**A crystal with a set elastic constant C33 among crystals of space group P6_3/mmc**

Looking among 11 crystals of space group P6_3/mmc for an elastic constant C33 of 58.9 GPa within 10.0 GPa. Elastic constant C33 is calculated for one candidate at a time, with PBE in VASP.

From earlier calculations, the candidates have the following formation energies.

```
candidate,formation energy (eV/atom)
Li3P,-0.720
RbLiS,-1.146
ScInO3,-2.500
CsLiS,-1.124
ScInSe3,-0.958
AlInSe3,-0.556
AlInO3,-2.269
InCuO2,-1.142
NaBeAs,-0.395
GaBiO3,-1.432
GaInO3,-1.712
```

In earlier results for crystals of space group P6_3/mmc, the elastic constant C33 is mostly lower when the formation energy is higher. This is used to pick candidates.

Run 1 is AlInO3, with elastic constant C33 at 297.6 GPa. To bring the result down, AlInSe3 was tried, having a higher formation energy of -0.556 eV/atom. It gives 117.2 GPa. This is too high, so a crystal with a higher formation energy is taken next: NaBeAs, whose formation energy is -0.395 eV/atom. It gives 53.7 GPa. That meets the target. The search ends with this crystal after three runs.